Worked exercise: setting the lattice parameter c of MgCd3Te2Se2 (Pm) through the share of Te replaced by S

For MgCd3Te2Se2 (Pm), the question was which share of Te replaced by S would bring the lattice parameter c to 7.44 Å, within 0.02 Å. Runs with MACE-MPA-0+D3(BJ) in MACE were made to settle it. Only 0, 25, 50, 75 and 100 % were open to calculation, so the answer had to be chosen from among these values.

We began at 100 % and obtained 7.29 Å.

With the first run at the end of the available range and its result too low, every remaining candidate lay on one side. We took 50 % next and obtained 7.52 Å.

Treating the last two results as lying on a straight line gave an estimate of about 67 %, so the next run was made at 75 %, yielding 7.43 Å.

With the result inside the tolerance around the target of 7.44 Å, the search finished after three runs.